Searching crystals that contain oxygen for a wanted density

Using PBEsol in the unnamed plane-wave code, the density was calculated for one candidate at a time, to find which of 8 crystals that contain oxygen reaches 5.91 g/cm³, within 0.20 g/cm³.

Below are the candidates with their mean atomic mass, a property known in advance.

| candidate | structure | mean atomic mass (u) |
|---|---|---|
| Zn4S3O | P6_3mc | 46.7 |
| TaVO4 | P-4m2 | 49.3 |
| LuYO2F2 | R3m | 55.6 |
| Ca2Mn2O5 | Pbam | 30.0 |
| Mg2CuHg3O6 | C2/m | 67.5 |
| BaMgTi2O6 | R3m | 35.3 |
| NbWO5 | I4mm | 51.0 |
| CoPtO2 | R-3m | 71.5 |

For crystals that contain oxygen, previous calculations suggest a simple rule: where the mean atomic mass is higher, the density is mostly higher. The next candidate is picked accordingly.

First in line is LuYO2F2. Its density is 7.34 g/cm³. That is too high, so a crystal with a lower mean atomic mass comes next: Zn4S3O, with a mean atomic mass of 46.7 u. It gives 4.54 g/cm³. A straight line through the last two results puts the target at a mean atomic mass of about 51.1 u. Of the crystals left, NbWO5 comes nearest (51.0 u), and it gives 4.64 g/cm³. After three runs, the search stops without a match. Going by the results so far and the rule that guided the search, the crystal we want should have a mean atomic mass between 51.0 u and 55.6 u, but none of the candidates not yet computed falls in that range. The closest result came from NbWO5, at 4.64 g/cm³.